## The effective hole mass of crystals that contain mercury and a search for a target value

There are 11 crystals that contain mercury to choose from, and the one wanted has an effective hole mass of 0.137 mₑ, to within 0.010 mₑ. Its effective hole mass is found by calculations with r2SCAN in the unnamed code, done for one candidate after another. The table below lists the band gap of each candidate, taken from earlier calculations.

```
candidate,structure,band gap (eV)
Na4Zn3HgAs4,I-42m,0.4
Mg2Cd2HgTeSe4,C2,1.4
Cd5HgTe4Se2,P3m1,0.4
Zn3Hg2Se5,Imm2,0.6
MgCd2HgSe4,I-42m,1.1
Zn5HgSe2S4,P3m1,1.3
Cd4HgTe3Se2,R3m,0.3
Cd4HgTe4Se,Imm2,0.6
Mg4CdHg5Te10,C2,0.8
Mg2ZnHgTe4,I-42m,1.5
HgPbTe2,R3m,0.6
```

The choice of candidates was guided by a trend seen in earlier results for crystals that contain mercury: those with a larger band gap mostly have a larger effective hole mass. The first candidate is HgPbTe2, and its effective hole mass comes out as 0.461 mₑ. This is too high, so the next candidate has a smaller band gap: Cd4HgTe3Se2, with 0.3 eV. It gives 0.135 mₑ. Since this lies within the tolerance, this crystal is the one being searched for.